At which strain along [001] under uniaxial stress does the transverse strain of HfTa4C5 (Immm) reach -0.23 %, within 0.02 %? We answer this with PBE calculations in GPAW. We can run calculations at -1, -0.5, +0.5 and +1 %, and at no other settings.

A first calculation at -1 % yields 0.24 %. So far the value is too high. Since a crystal that is stretched in one direction usually shrinks across it, the next run moves to the side that this points to, with -0.5 %, and gives 0.12 %.

A straight line through the last two runs reaches the target at about +0.96 %. The nearest available setting is +1 %, which gives -0.23 %. This is close enough to the target of -0.23 %, within the tolerance, and the search ends after three runs.